Searching crystals that contain cadmium for a given effective electron mass

The question is which of 10 crystals that contain cadmium has an effective electron mass of 0.366 mₑ, within 0.020 mₑ. The effective electron mass is calculated with r2SCAN in VASP, for one candidate at a time. These calculations start from structures relaxed with PBE. The table below lists the band gap of each candidate. These values come from earlier calculations.

```
candidate    structure  band gap (eV)
Cd2Pb8Te5S5         Cm           1.07
Mg3CdTe2Se2       Cmm2           2.02
HfCdSi2O7           C2           4.20
Cd2TeS           P-4m2           0.86
LiCdPO4            I-4           3.66
Cd2SeS             R3m           1.00
Cd3HgSe3S           Pm           0.56
ScInCdO4          Imma           2.33
Cd3HgSe2S2          Pm           0.72
Cd2Hg2SeS3        Amm2           0.31
```

For crystals that contain cadmium, a larger band gap mostly goes with a larger effective electron mass. The search uses this as a guide. First, Cd2SeS is calculated. The result is 0.114 mₑ. This falls short of the target. The next crystal, ScInCdO4, has a larger band gap of 2.33 eV. Its result is 0.284 mₑ. This lies below the target. A crystal with a larger band gap is tried next: LiCdPO4, at 3.66 eV. The result is 0.554 mₑ. The wanted band gap lies between 2.33 eV and 3.66 eV, judging by the results and the rule that guided the search. No untried candidate falls in this range. The search therefore ends here, after three runs. The closest value was 0.284 mₑ, for ScInCdO4.